I looked for the biaxial strain in its plane at which ZrTiS6 (single layer) has a film height of 5.704 Å, within 0.009 Å. The runs used PBEsol in GPAW 26.7.0. The calculations can only be done at 0, +1.5, +3 and +4.5 %, so those are the values to pick from.

The first run, at 0 %, gave 5.762 Å.

My first run was at an end of the range. The value came out too high. That leaves settings on one side only, so I moved to +1.5 %. It gives 5.702 Å.

This lies within the tolerance of the target. The search took two runs.